Which of 12 crystals that contain lead has a density of states at the Fermi level of 0.31 states/eV per atom, within 0.02 states/eV per atom? Candidates are calculated one by one with PBEsol in GPAW.

For each candidate, earlier calculations have already given the mean nearest-neighbour distance:

\begin{tabular}{lr}
\hline
candidate & mean nearest-neighbour distance (Å) \\
\hline
BaPb (Cmcm) & 3.3674 \\
CdPbO2 (P4/mmm) & 2.4714 \\
Pt3Pb (Cu3Au type) & 2.8756 \\
Ge7Pb (P3m1) & 2.4920 \\
VPbCO (P3m1) & 1.9338 \\
HgMo4Pb (C2/m) & 2.7330 \\
WPb2 (P6\_222) & 2.9541 \\
SiGe2Pb (P3m1) & 2.5020 \\
GePb2C (R3m) & 2.4082 \\
Ge2SnPb (P-4m2) & 2.6754 \\
HgPb2H6 (I4/mmm) & 2.0831 \\
ZrPbS (P4/nmm) & 2.6634 \\
\hline
\end{tabular}

For crystals that contain lead, a larger mean nearest-neighbour distance has mostly come with a higher density of states at the Fermi level in earlier results, and the choice uses this.

To begin, SiGe2Pb was calculated. It gives 0.14 states/eV per atom. Too low. A crystal with a larger mean nearest-neighbour distance comes next: Pt3Pb, at 2.8756 Å. It gives 0.31 states/eV per atom. The search ends here, after two runs. This crystal is the one sought.